The task is to find the biaxial strain in the (001) plane that puts the volume per atom of Ga6PN5 (Cm) at 13.6 Å³, with a tolerance of 0.1 Å³. We calculate with MACE-MPA-0, using MACE. The available settings are 0, +1.5, +3 and +4.5 %. There are no runs at any other setting.

We start at 0 %. That gives 13.0 Å³. Current value: too low. The physics says that stretching a crystal usually gives it more volume, so the next setting is +3 %, and it yields 13.6 Å³. That is close enough to 13.6 Å³, within the tolerance, so the search ends after two runs.